## The strain along [100] under uniaxial stress at which WMo3O12 (Pm) attains a specified minimum direct gap

At which strain along [100] under uniaxial stress does the minimum direct gap of WMo3O12 (Pm) reach 2.13 eV, within 0.02 eV? This is determined here through rVV10 calculations in VASP. The runs were restricted to -1, 0, +1 and +2 %, and no other settings can be evaluated.

At 0 %, the initial calculation yields 2.32 eV. The first value lies above the target. To determine which way to proceed, a second calculation is made at +2 %, giving 2.61 eV. On a linear estimate from the last two runs, about -1.3 % is required. The run at -1 %, closest to this, gives 2.13 eV. The value is sufficiently close to the target of 2.13 eV, and the search is complete after three runs.